Using GLLB-SC in GPAW, I vary the biaxial strain in the (001) plane until the band gap of SiGeO4 (Cmmm) is 5.156 eV to within 0.030 eV. All geometries come from an earlier relaxation with PBEsol. My runs have to be done at one of 0, +1, +2 and +3 %.

Starting at 0 %, I get 5.372 eV. My starting point was already at the end of the range, and the result there was too high. That leaves only one direction to go, so the next run was +2 %, which gave 5.109 eV. Target bracketed by 0 % and +2 %. Next run at +1 %, in between: 5.235 eV. The search ends here. 5.156 eV lies between what +1 % and +2 % give, and there is nothing available between them. Both results are outside tolerance. Closest: +2 %, 5.109 eV. Linear estimate for the target: about +1.6 %.